Search for a target density among crystals of space group P2_1/c that contain sulfur

Aim: find which of 10 crystals of space group P2_1/c that contain sulfur reaches a density of 3.55 g/cm³, give or take 0.10 g/cm³. Method rev-vdW-DF2, program Quantum ESPRESSO 7.5, one crystal at a time. The candidates with their known mean atomic mass:

| candidate | mean atomic mass (u) |
|---|---|
| P2S3 | 31.6 |
| SiS2 | 30.7 |
| GeSeS | 61.2 |
| PdSeS | 72.5 |
| GeSnS3 | 57.5 |
| GePbS3 | 75.2 |
| As2S3 | 49.2 |
| GeS2 | 45.6 |
| ZnC2S4 | 31.1 |
| Ge2SeS | 64.1 |

Earlier results for crystals of space group P2_1/c that contain sulfur show that those with a higher mean atomic mass mostly have a higher density. I use this to choose the next candidate. Run 1 is P2S3, giving 2.39 g/cm³. Too low, so next a crystal with a higher mean atomic mass: As2S3, at 49.2 u. It gives 3.56 g/cm³. That is the one. I stop here.